Choice of the strain along [001] under uniaxial stress for a wanted effective hole mass in SbNO (I2_12_12_1)

The strain along [001] under uniaxial stress is sought at which the effective hole mass of SbNO (I2_12_12_1) reaches 2.590 mₑ, within 0.020 mₑ. This is answered by calculations with PBEsol in the unnamed code. Available settings: -4.5, -3, -1.5 and 0 %. No other settings can be run.

First, 0 % is tried. It gives 2.809 mₑ. Too high a value was returned by the first run. That run had been made at an extreme setting. For this reason the remaining candidates all lie on one side, and -1.5 % is taken next. The result is 2.700 mₑ. From a linear estimate, the target is expected near -3.0 %. So -3 % is used, as the closest setting. The result is 2.589 mₑ. The tolerance is met, so no further runs are needed.